### Biaxial strain in the (001) plane as a means to set the density of KBi2 (cubic Laves)

At which biaxial strain in the (001) plane does the density of KBi2 (cubic Laves) reach 7.049 g/cm³, within 0.010 g/cm³? We answer this with PET-MAD-S 1.6 calculations in UPET. The accessible settings are restricted to 0, +1.2, +2.4 and +3.6 %.

Starting at +3.6 % gives 6.823 g/cm³. The current value is too low, and stretching a crystal usually lowers its density. The search therefore moves to +1.2 %, with 6.975 g/cm³. The linear estimate is about 0.0 %. Its nearest available setting, 0 %, returns 7.049 g/cm³. This is within tolerance, and the search ends.